## Searching among crystals that contain oxygen for a given minimum direct gap

The goal is a minimum direct gap of 2.0 eV, to within 0.1 eV, among 14 crystals that contain oxygen. Candidates are calculated one after another with LDA in GPAW.

The formation energy of each candidate is known from earlier calculations:

| candidate | formation energy (eV/atom) |
|---|---|
| AlIn3O6 (R3) | -2.23 |
| LiTaO3 (R3c) | -3.04 |
| LuHf2NbO8 (Cmm2) | -3.62 |
| Si3SnO8 (Pmmm) | -2.65 |
| BaZr2PbO6 (Pmm2) | -3.24 |
| BeO (wurtzite) | -3.05 |
| TaAg3Sb2O9 (P-3m1) | -1.49 |
| ZnIn2O4 (spinel) | -1.81 |
| BaSn2PbO6 (P4/mmm) | -2.13 |
| ScNbO4 (P2/c) | -3.50 |
| Mg2TiSnO6 (Pmm2) | -2.54 |
| BaCaZr2O6 (Amm2) | -3.61 |
| MgZn4CdO6 (R3) | -1.81 |
| Mg2ZnO3 (P-3m1) | -2.57 |

The formation energy serves as a guide here, since earlier results for crystals that contain oxygen show that a higher formation energy mostly comes with a smaller minimum direct gap.

The first candidate is ScNbO4, with a minimum direct gap of 3.8 eV. The result is above the target. We move to a higher formation energy and take Si3SnO8 (-2.65 eV/atom), which gives 3.4 eV. Above the target. Next is AlIn3O6, whose formation energy is higher at -2.23 eV/atom, with a result of 2.0 eV. It meets the target 2.0 eV, and the search ends with this crystal.